We seek the biaxial strain in the (001) plane for which the calculated volume per atom of AlInCu2O4 (C2/m) equals 12.260 Å³ within 0.010 Å³. All runs use SevenNet-0 in SevenNet. Calculations are available only at the following settings: -1, -0.5, 0, +0.5 and +1 %.

A first calculation at -0.5 % gives 12.197 Å³. Result so far: too low. Physical basis for the next step: stretching a crystal usually gives it more volume. Next setting: 0 %, giving 12.265 Å³. This meets the target of 12.260 Å³ within the tolerance. The search is complete.